My question here is which of 10 crystals of space group Pm that contain silver reaches a shear modulus of 53.97 GPa, with a tolerance of 0.90 GPa. I answered it by calculating candidates one after another with PET-OMat-S in UPET. I begin with the volume per atom of the candidates, known from earlier calculations and given in the table below.

| candidate | volume per atom (Å³) |
|---|---|
| Cu2Ag3PdSn2 | 17.3 |
| AgAuPdSn | 18.4 |
| CoCuAg4Sn2 | 17.6 |
| Co9CuAg2 | 12.1 |
| In2Ni4CuAg | 14.1 |
| Al2NiCu4Ag | 13.0 |
| Co2Ag2SiGe3 | 15.6 |
| In2NiCu4Ag | 14.8 |
| Co2Ag2Si3Ge | 14.7 |
| Ni3Ag3Mo2 | 14.6 |

For crystals of space group Pm that contain silver, previous results indicate that the shear modulus is mostly lower when the volume per atom is larger. This tells me which candidate to take next.

1. For Co2Ag2SiGe3, the first candidate, I obtain 33.64 GPa.
2. Too low. The next choice is therefore Al2NiCu4Ag, with a smaller volume per atom of 13.0 Å³. Its result is 41.62 GPa.
3. As the value is too low, I went on to Co9CuAg2, whose volume per atom of 12.1 Å³ is smaller. The calculation gives 54.05 GPa.

I stop here, since this crystal meets the target of 53.97 GPa.